## Searching among crystals of three elements for a wanted effective electron mass

Using PBE in VASP, we calculate the effective electron mass of 13 crystals of three elements one by one until a value of 0.29 mₑ, within 0.02 mₑ, turns up. The candidates and their band gap, as found in earlier calculations, are these:

```
candidate          band gap (eV)
Mg3ZnO4 (R-3m)              3.10
MgMnSe2 (Cm)                0.88
Mg3CdO4 (P3m1)              1.21
Na4SnO4 (P-1)               2.09
AlIn5P6 (Cm)                0.81
Ga3BP4 (P-43m)              1.11
AuBS2 (I-42d)               1.31
ZrGeO4 (P2_12_12)           2.87
BaSeO4 (F-43m)              3.31
LiMgF3 (Cmcm)               7.07
ZrSiC2 (R3m)                1.00
Al4InSb5 (Imm2)             0.79
MgHgS2 (P3m1)               0.76
```

Earlier results for crystals of three elements show that those with a larger band gap mostly have a larger effective electron mass. We use this to guide the choice. Candidate one: Al4InSb5. Result: 0.06 mₑ. That's too low, so next is a crystal with a larger band gap: Mg3CdO4, at 1.21 eV. It gives 0.33 mₑ. A straight line through the last two results puts the target at a band gap of about 1.15 eV. Of the remaining candidates, Ga3BP4 comes closest, with 1.11 eV, and gives 0.28 mₑ. This crystal meets the target, and the search ends after three runs.